This section looks for the biaxial strain in the (0001) plane at which the mean nearest-neighbour distance of Zn3SeS2 (P3m1) is 2.302 Å, within 0.002 Å. All runs use PBEsol in VASP 6.6.1. The accessible settings are limited to -4.5, -3, -1.5 and 0 %, and no intermediate values can be run.

The first run, at -1.5 %, gives 2.327 Å. Because stretching a crystal usually moves its atoms apart, a value that is too high indicates which side to search next. The choice is -3 %, giving 2.314 Å.

The last two runs, joined by a straight line, put the target near -4.4 %. -4.5 % is the closest available setting and gives 2.301 Å. The search is complete, since this value is within the tolerance.